CdSnS2 (P4mm): setting the volume per atom by pressure

For CdSnS2 (P4mm), we search for the pressure that gives a volume per atom of 22.48 Å³, with a tolerance of 0.10 Å³. The calculations use rev-vdW-DF2 in VASP. You can pick from 0, 0.5, 1 and 2 GPa, and no other settings are possible for the runs.

Our starting point is 0 GPa, with a result of 24.39 Å³. We know that pressure lowers the volume per atom. With the current value too high, that points towards 0.5 GPa, and the run there gives 23.88 Å³. Fitting a straight line to the last two points gives about 1.87 GPa. The closest setting we can use is 2 GPa, with a result of 22.42 Å³. This value is close enough to the target, and we stop after three runs.